The target for Mg4Zn3O7 (R-3m) is a band gap of 3.155 eV, within 0.007 eV. The setting to find is the biaxial strain in the (0001) plane, and r2SCAN calculations in VASP are used for it. The choice is limited to -3, -2, -1 and 0 %. Settings in between can't be run.

At -3 %, the result is 3.239 eV. We started at the end of the range, and the result came out too high. That leaves settings on one side only. Next is -2 %, which gives 3.200 eV. A linear estimate from the last two points puts the target near -0.8 %. We run the closest available setting, -1 %, and get 3.154 eV. Good enough. The search is finished.

All runs described above, in the order they were made:

\begin{tabular}{lr}
\hline
strain (\%) & band gap (eV) \\
\hline
-3 & 3.239 \\
-2 & 3.200 \\
-1 & 3.154 \\
\hline
\end{tabular}